We are given 10 films with (001) faces that contain chlorine. We look for one whose electron affinity equals 0.943 eV to within 0.100 eV. Each candidate is calculated separately with HSE06 in VASP. All crystal structures had been optimized with PBEsol before the calculations.

The table lists the band gap of each candidate. These values come from earlier calculations.

| candidate | crystal structure | film | band gap (eV) |
|---|---|---|---|
| Rb2CaH3Cl(001) | – | 15 Å, Cl at the surface | 4.8 |
| InCl(001) | – | 9 Å, In at the surface | 2.3 |
| AgCl(001) | – | 11 Å, Ag at the surface | 2.6 |
| LiInCl2(001) | – | 9 Å, Li at the surface | 3.2 |
| KCl(001) | rock salt | 12.5 Å | 6.2 |
| InAuCl2(001) | – | 9 Å, Au at the surface | 3.6 |
| CsCl(001) | – | 14 Å, Cs at the surface | 5.8 |
| Na2AgCl3(001) | – | 8 Å, Na at the surface | 3.5 |
| NaAsClF5(001) | – | 8 Å, Cl at the surface | 5.4 |
| CsRbCl2(001) | – | 14 Å, Rb at the surface | 5.9 |

We can use a trend found in earlier results for films with (001) faces that contain chlorine. In these crystals, the electron affinity is mostly smaller where the band gap is larger. That guides our choice.

A first calculation for AgCl(001) yields an electron affinity of 3.819 eV.

The last result lies above the target. We pick CsRbCl2(001), since its band gap of 5.9 eV is larger. Its result is 1.117 eV.

A linear estimate from the last two results suggests a band gap of about 6.1 eV. Among those left, KCl(001) is nearest, at 6.2 eV. Its result is 0.981 eV.

The tolerance is met. We have found the crystal after three runs.